SnC (wurtzite) and its band gap: a scan of share of Sn replaced by Ge

To find the share of Sn replaced by Ge giving SnC (wurtzite) a band gap of 1.71 eV (tolerance 0.07 eV), a series of HSE06@PBE calculations was carried out in GPAW. Before these calculations, the structures had been relaxed using PBEsol. Calculations are available only at 0, 16.7, 50, 83.3 and 100 %.

The initial calculation, at 83.3 %, returns 3.09 eV. This is too high, and a single run does not show which way to move, so a second run is made at 50 %. It gives 2.86 eV. Still short of the target, though in the right direction. Going further, to 0 %, gives 1.74 eV. This meets the target within the tolerance, so the search is complete after three runs.